The task is to find the biaxial strain in the (001) plane that puts the in-plane stress of TaVMoSi6 (P2) at 9.387 GPa, with a tolerance of 1.000 GPa. We calculate with PBE, using GPAW 26.7.0. The available settings are -2.4, -1.2, +1.2 and +2.4 %. There are no runs at any other setting.

At +1.2 %, the result is 5.109 GPa. The value so far is too low. Since more stretching needs more tensile stress, the next setting to try is +2.4 %, on the side that this points to. It gives 9.709 GPa.

At +2.4 % the result is 9.709 GPa, within the tolerance. Done after two runs. Between the runs, interpolation puts exactly 9.387 GPa at roughly +2.32 %.